**Dependence of the density of SiGe (wurtzite) on biaxial strain in the (10-10) plane**

Sought: the biaxial strain in the (10-10) plane that gives SiGe (wurtzite) a density of 3.738 g/cm³ ± 0.007 g/cm³. Method: PBE. Program: CP2K. Calculations are available only at 0, +0.8, +1.6 and +2.4 %.

Run 1: +1.6 %, result 3.689 g/cm³. The result is too low. The next setting, +0.8 %, was taken on the side indicated by the fact that stretching a crystal usually lowers its density. It gave 3.737 g/cm³. The deviation from the target 3.738 g/cm³ is within the tolerance, so the search stops here.